# Selecting among films that contain indium by their surface energy

This page records a search among 14 films that contain indium for a surface energy of 0.861 J/m² (tolerance 0.030 J/m²). Each candidate was calculated individually with PET-MAD-S 1.6+D3(BJ) as implemented in UPET. Earlier calculations provide the mean nearest-neighbour distance for every candidate, as given in the following table.

```
candidate          crystal structure    film  mean nearest-neighbour distance (Å)
Al2Ga3InSb6(010)                  Cm   6.6 Å                                 2.65
In5SbAs4(100)                  I-4m2   8.8 Å                                 2.64
GaIn2SbAs2(11-20)               P3m1   6.6 Å                                 2.56
GaIn4As5(010)                   Imm2  10.8 Å                                 2.56
GaIn5P6(10-10)                  P31m  18.7 Å                                 2.46
AlIn2Sb2As(11-20)               P3m1   9.0 Å                                 2.64
InN(110)                 zinc blende   7.1 Å                                 2.10
In3Sb2P(010)                    Imm2   6.7 Å                                 2.65
GaInP2(11-20)                   P3m1   6.0 Å                                 2.38
YSc2InN4(100)                  I-4m2   6.9 Å                                 2.23
In2TeS(100)                   Pmn2_1   4.2 Å                                 2.65
SrIn2P2(11-20)              P6_3/mmc   6.2 Å                                 2.60
AlIn4Sb5(100)                   Imm2   6.9 Å                                 2.75
GaInAsP(11-20)                  P3m1   4.1 Å                                 2.38
```

Earlier results for films that contain indium show that those with a larger mean nearest-neighbour distance mostly have a lower surface energy. This tendency guides the choice of the next candidate.

A first calculation on AlIn2Sb2As(11-20) yields 0.639 J/m². To raise the result, a candidate with a smaller mean nearest-neighbour distance is needed. GaIn2SbAs2(11-20), at 2.56 Å, gives 0.722 J/m². Linear estimate from the last two points: target at a mean nearest-neighbour distance of about 2.43 Å. Closest remaining candidate: GaIn5P6(10-10), at 2.46 Å. Result: 0.809 J/m². The next candidate is GaInP2(11-20), selected for its smaller mean nearest-neighbour distance of 2.38 Å, since the previous value was too low. Its result is 0.850 J/m². Since the value is within the tolerance, this crystal is identified as the one sought, and no further candidates need to be examined.